## CaZn2Cu3 (Cmmm): adjusting strain along [100] under uniaxial stress to reach a set uniaxial stress

To find the strain along [100] under uniaxial stress at which the uniaxial stress of CaZn2Cu3 (Cmmm) comes to -3.206 GPa within 0.300 GPa, we ran PW91 calculations in SIESTA. Calculations could be set up at -3, -1.5, +1.5 and +3 % and at no other settings.

Starting at -1.5 %, we obtained -1.521 GPa. Because more stretching needs more tensile stress and the last result was too high, the next setting followed directly: -3 %. Its run gave -3.289 GPa. With that, the target was met and the search was closed. Interpolated between the runs, exactly -3.206 GPa would be reached at about -2.93 %.